Search among crystals that contain zirconium for a target effective electron mass

This section records a search among 10 crystals that contain zirconium for one with an effective electron mass of 0.666 mₑ, within 0.070 mₑ. Each candidate was calculated in turn with PBE+U in VASP 6.6.1. Earlier calculations give the minimum direct gap of all candidates, as listed below.

| candidate | minimum direct gap (eV) |
|---|---|
| BaZrTiSnO6 (F-43m) | 2.6 |
| Ce3ZrO8 (P4/mmm) | 2.2 |
| ZrTiSn2O6 (Fm-3m) | 1.8 |
| BaZrAl2O6 (R32) | 3.1 |
| BaCaZrTiO6 (F-43m) | 2.6 |
| ZrHf3O8 (Pm-3m) | 3.4 |
| Zr2GeO6 (C222) | 4.5 |
| ZrTiPb2O6 (Fm-3m) | 2.5 |
| Zr2TiSiO8 (I-4m2) | 3.7 |
| BaMgZrTiO6 (F-43m) | 1.3 |

For crystals that contain zirconium, earlier results indicate that a larger minimum direct gap mostly goes with a larger effective electron mass, and I chose the candidates with this in mind.

The first candidate is ZrHf3O8, and its effective electron mass comes out as 0.893 mₑ.

Too high, so I looked for a smaller minimum direct gap and took BaZrAl2O6 (3.1 eV). The result is 0.969 mₑ.

Here the result for BaZrAl2O6 went against the rule of thumb, away from the target. Since the minimum direct gap does not settle it, the search continues. Since the result is too high, the next candidate has a smaller minimum direct gap. I chose BaZrTiSnO6 (2.6 eV), which gives 0.684 mₑ.

I therefore take this crystal as the answer to the search, after three runs in total.